Target: a transverse strain of 0.54 % ± 0.09 % for AlAsSe2S2 (P-4), by adjusting the strain along [110] under uniaxial stress. Calculations: PBE+D3(BJ), VASP 6.6.1. Only the settings -2, -1, +1 and +2 % are available for runs.

Starting at −2 %, the result is 0.97 %. So far the result is too high. It is known that a crystal that is stretched in one direction usually shrinks across it, so −1 % is the next setting to try. It gives 0.49 %. With this result inside the tolerance, the search is complete. Between the runs, exactly 0.54 % corresponds to about −1.10 %.